### Which of the point defects in crystals that contain magnesium has the defect formation energy I was after

To find which of 12 point defects in crystals that contain magnesium reaches a defect formation energy of 7.7 eV (within 0.2 eV), I ran PBEsol in VASP on one candidate after another.

The table below lists the outward shift of the neighbours of every candidate, as known from earlier calculations.

| candidate | crystal structure | defect | mean outward shift of neighbours (Å) |
|---|---|---|---|
| MgTiB2O6 | R-3 | Mg-on-Ti antisite, cell of 40 atoms | 0.097 |
| Mg2ZnCdTe4 | Pm | Te vacancy (next to 1 Cd, 1 Mg and 2 Zn), cell of 31 atoms | −0.041 |
| MgCd2AsP | P3m1 | Mg vacancy, cell of 29 atoms | 0.074 |
| Mg2ZnCdO4 | R-3m | Cd vacancy, cell of 31 atoms | 0.069 |
| MgSiN2 | I-42d | N vacancy, cell of 31 atoms | 0.030 |
| Mg6ZnO7 | C2/m | Mg vacancy (site 3 of 3), cell of 41 atoms | 0.141 |
| MgAg3 | I4/mmm | Ag vacancy (site 2 of 2), cell of 31 atoms | −0.033 |
| MgPd | CsCl type | Pd-on-Mg antisite, cell of 32 atoms | 0.027 |
| MgSO4 | Cmcm | O vacancy (3-fold site), cell of 35 atoms | −0.119 |
| Mg2Zn3SeS4 | R3m | S-on-Se antisite, cell of 40 atoms | −0.086 |
| MgCd2SeS2 | Cm | Mg vacancy, −2.4% biaxial strain in the (11-20) plane, cell of 23 atoms | −0.045 |
| MgAu | CsCl type | Au vacancy, cell of 31 atoms | −0.034 |

Earlier results for point defects in crystals that contain magnesium suggest that the defect formation energy is mostly higher when the outward shift of the neighbours is larger. That guided my choice. I began with the Pd-on-Mg antisite in MgPd. Its defect formation energy comes out at 2.2 eV. That is too low. The next candidate has a larger outward shift of the neighbours. It is the Mg vacancy in Mg6ZnO7, at 0.141 Å, and it gives 7.8 eV. So this is the crystal I was looking for.